### Finding the share of P replaced by N that gives ZrP (rock salt) a chosen lattice parameter a

Here the share of P replaced by N serves as the setting to be tuned. The goal is a lattice parameter a of 4.753 Å for ZrP (rock salt), within 0.030 Å, as calculated with PBEsol in Quantum ESPRESSO. The calculations are available only at the following settings: 0, 25, 50, 75 and 100 %.

The initial setting is 0 %. It gives 5.233 Å. The first run was made at an extreme setting. Its result was too high. This left only the settings on one side as candidates. The next choice was 50 %, which gave 4.933 Å. The last two runs suggest, by a linear estimate, a setting of about 80 %. The closest available one is 75 %. It gives 4.753 Å. This value is within the tolerance. The search ends after three runs.